## Finding the thickness of a film with (11-20) faces that gives MgS (wurtzite) a chosen mean nearest-neighbour distance

We look for the thickness of a film with (11-20) faces at which the mean nearest-neighbour distance of MgS (wurtzite) reaches 2.399 Å within 0.001 Å, and answer this with PBEsol calculations in VASP. The available settings are 6, 10.1, 14.1 and 18.1 Å, and no others.

Our first run uses 18.1 Å and returns 2.417 Å. A first result above the target at the outermost setting leaves only one direction open. The search therefore turns to 10.1 Å and finds 2.399 Å. The value falls within the tolerance, and the search concludes here.